The aim is to locate the biaxial strain in the (10-10) plane for which the mean nearest-neighbour distance of GaSb (wurtzite) comes to 2.653 Å within 0.002 Å, using PBEsol in GPAW 26.7.0. Only -2, -1, 0, +1 and +2 % are available as settings for the runs.

At -1 %, the first result is 2.629 Å. Because stretching a crystal usually moves its atoms apart, a result that is too low points toward +1 %. Running that setting gives 2.648 Å. Since the value moved the right way but fell short, +2 % comes next and gives 2.652 Å. That meets the target within the tolerance, so we can stop here.

For reference, here are all the runs described above, in the order I made them:

| strain (%) | mean nearest-neighbour distance (Å) |
|---|---|
| -1 | 2.629 |
| 1 | 2.648 |
| 2 | 2.652 |